### Which of the crystals of two elements has the target band gap?

Using PBEsol+SOC in the unnamed plane-wave code, we go through 12 crystals of two elements one by one, looking for a band gap of 0.43 eV within 0.08 eV.

The mean atomic mass of each candidate is known beforehand and is shown below.

```
candidate     structure  mean atomic mass (u)
HgF2           fluorite                  79.5
Li2Te      antifluorite                  47.2
MgSe          rock salt                  51.6
PtAs2            pyrite                 115.0
Ir2P       antifluorite                 138.5
AlSb        zinc blende                  74.4
NiSb          NiAs type                  90.2
YTe           rock salt                 108.3
TlI           CsCl type                 165.6
Bi2Se3             R-3m                 131.0
BaS3            P-42_1m                  58.4
Li2Se      antifluorite                  31.0
```

In earlier results for crystals of two elements, the ones whose mean atomic mass is higher mostly have a band gap that is smaller, so the mean atomic mass is a useful guide here.

First up is Ir2P, with a band gap of 0.00 eV.

Below the target. PtAs2 has a lower mean atomic mass, 115.0 u, and gives 0.27 eV.

A linear estimate based on the last two results gives a mean atomic mass of roughly 101.1 u. Among those left, YTe is closest at 108.3 u. Its result is 0.00 eV.

This time the rule of thumb did not hold: YTe took us further from the target. So the mean atomic mass is not all that matters here. The search goes on. A lower mean atomic mass should raise the result, so NiSb (90.2 u) is calculated next, giving 0.00 eV.

That is too low, so a crystal with a lower mean atomic mass is next: AlSb, whose mean atomic mass is 74.4 u. It gives 0.91 eV.

The linear estimate from the last two results is a mean atomic mass of about 82.7 u. We take HgF2, at 79.5 u the nearest one left, and get 0.38 eV.

With that, the crystal we were after is found, after six runs.